Calculations with LDA in VASP 6.6.1 are used to find out which biaxial strain in the (010) plane brings the in-plane stress of AlGa3AsPN2 (Cm) to 3.0 GPa, to within 0.3 GPa. It should be kept in mind that runs are possible only at -1.5, -0.75, +0.75 and +1.5 %.

The first run, at -0.75 %, gives -1.6 GPa. The current result is too low. From physics it is known that more stretching needs more tensile stress. Following this, the next run used +1.5 % and gave 3.0 GPa. This is within the tolerance of the target, so the search ends here.